### Screening crystals of space group R3m for a chosen value of the Young's modulus

Among 9 crystals of space group R3m, the aim is to find one with a Young's modulus of 38.60 GPa, within 3.00 GPa, calculating one candidate at a time with PET-OMat-S in UPET.

Values of the mean nearest-neighbour distance, known from earlier calculations, are collected below for all candidates.

```
candidate    mean nearest-neighbour distance (Å)
Y4CdAs4S                                   2.718
AlIn4P2N3                                  2.213
Zn3Hg2S5                                   2.414
Al4PN3                                     1.959
InB4PN4                                    1.682
Al2Ga2InAs5                                2.501
Cd5TeSe2S2                                 2.637
Al2Ga2In3P7                                2.420
In5B2As3P4                                 2.380
```

Within crystals of space group R3m, earlier results show that the Young's modulus is mostly lower where the mean nearest-neighbour distance is larger. This tendency guides the selection. Starting with Y4CdAs4S, the calculation gives 17.74 GPa. Since the value is too low, a crystal with a smaller mean nearest-neighbour distance is chosen next. This is Cd5TeSe2S2, with 2.637 Å, and it gives 41.31 GPa. Here the tolerance is met, and this crystal is the one that was looked for.